**Elastic constant C33 as a selection criterion within crystals of two elements**

The aim is to find, among 14 crystals of two elements, a crystal whose elastic constant C33 is 139.44 GPa to within 20.00 GPa. The elastic constant C33 was computed with LDA in VASP, one candidate at a time.

The table below gives the volume per atom for each candidate, as obtained in earlier calculations.

```json
[
  {"candidate": "MoAs", "structure": "I4_1md", "volume per atom (Å³)": 15.689},
  {"candidate": "Al3W2", "structure": "I4/mmm", "volume per atom (Å³)": 14.952},
  {"candidate": "CdSe", "structure": "wurtzite", "volume per atom (Å³)": 27.342},
  {"candidate": "AlH3", "structure": "R-3c", "volume per atom (Å³)": 7.773},
  {"candidate": "WO2", "structure": "rutile", "volume per atom (Å³)": 10.835},
  {"candidate": "SiC", "structure": "wurtzite", "volume per atom (Å³)": 10.221},
  {"candidate": "SiC", "structure": "P6_3mc", "volume per atom (Å³)": 10.216},
  {"candidate": "AlP", "structure": "wurtzite", "volume per atom (Å³)": 20.152},
  {"candidate": "TiO2", "structure": "P6_222", "volume per atom (Å³)": 19.342},
  {"candidate": "CoAg", "structure": "WC type", "volume per atom (Å³)": 13.268},
  {"candidate": "ZnO", "structure": "P4_2/mnm", "volume per atom (Å³)": 11.965},
  {"candidate": "HfSe2", "structure": "CdI2 type", "volume per atom (Å³)": 23.308},
  {"candidate": "MoSe2", "structure": "P6_3/mmc", "volume per atom (Å³)": 19.462},
  {"candidate": "Si3Sn", "structure": "R-3m", "volume per atom (Å³)": 22.819}
]
```

For crystals of two elements, earlier results indicate that the elastic constant C33 is mostly lower where the volume per atom is larger. The choice of candidates follows this trend.

A first calculation for SiC (P6_3mc) gives 561.80 GPa.

This is above the target, so we turned to HfSe2, whose volume per atom of 23.308 Å³ is larger. Its result is 44.75 GPa.

The linear estimate based on the last two results is a volume per atom of about 20.910 Å³. We therefore calculated AlP, whose volume per atom of 20.152 Å³ is the closest among those left, and obtained 177.76 GPa.

The value lies above the target. A crystal with a larger volume per atom is therefore next: Si3Sn, whose volume per atom is 22.819 Å³. It gives 148.28 GPa.

This crystal is the one we were looking for, and the search ends here.